Which of 15 films that contain indium has a surface energy of 0.837 J/m², within 0.050 J/m²? The surface energy is calculated for one candidate at a time. The calculations use r2SCAN in the unnamed code. We start from known values. Earlier calculations give the mean nearest-neighbour distance of all candidates, listed here.

| candidate | crystal structure | film | mean nearest-neighbour distance (Å) |
|---|---|---|---|
| GaIn4Sb3As2(010) | Cm | 4.4 Å | 2.6103 |
| Al2In2S5O(100) | C2 | 13.6 Å | 2.2172 |
| In2PN(11-20) | P3m1 | 5.8 Å | 2.2124 |
| GaIn2As3(11-20) | P3m1 | 8.5 Å | 2.5304 |
| La3In(111) | Cu3Au type | 14.7 Å | 3.4410 |
| InGaZnO4(11-20) | R3m | 8.2 Å | 1.9404 |
| In2AsP(110) | I-42d | 4.3 Å | 2.5220 |
| Ga2InAs3(100) | I-4m2 | 8.3 Å | 2.4739 |
| Al2Ga3InSb6(10-10) | P31m | 13.1 Å | 2.6575 |
| LaInCu2(110) | Heusler | 7.2 Å | 2.7597 |
| AlInSbAs(11-20) | P3m1 | 8.6 Å | 2.5371 |
| AlGaIn2P4(010) | Cm | 10.1 Å | 2.3956 |
| Al2InN3(11-20) | P3m1 | 9.8 Å | 1.8892 |
| Sc2InN3(010) | Immm | 4.6 Å | 2.1921 |
| Al3InN4(11-20) | P3m1 | 6.4 Å | 1.8546 |

Earlier results cover films that contain indium. In them, the surface energy is mostly lower where the mean nearest-neighbour distance is larger. This helps decide which candidate to try. The first calculation is for Al2Ga3InSb6(10-10). It gives a surface energy of 0.514 J/m². The value is too low. The next crystal, AlGaIn2P4(010), has a smaller mean nearest-neighbour distance: 2.3956 Å. It gives 0.813 J/m². That is close enough to 0.837 J/m². So this crystal is the answer. It took two runs.